### Adjusting strain along [001] under uniaxial stress to reach a target uniaxial stress in SiGeSn2O8 (Cmmm)

For SiGeSn2O8 (Cmmm), the strain along [001] under uniaxial stress is sought at which the uniaxial stress equals −4.045 GPa to within 0.800 GPa. The uniaxial stress is calculated with PBEsol using VASP 6.6.1. The accessible settings are limited to -2.4, -1.2, +1.2 and +2.4 %, and the answer is therefore confined to these values.

Starting at +2.4 %, the calculation yielded 7.792 GPa. Given that more stretching needs more tensile stress, a value that is too high indicates on which side the next setting should lie. Accordingly, +1.2 % was chosen and gave 4.100 GPa.

The last two results, joined by a straight line, indicate roughly −1.4 %. At −1.2 %, the closest setting, the result was −4.203 GPa. This result falls within the accepted tolerance around the target of −4.045 GPa. No further setting was tested.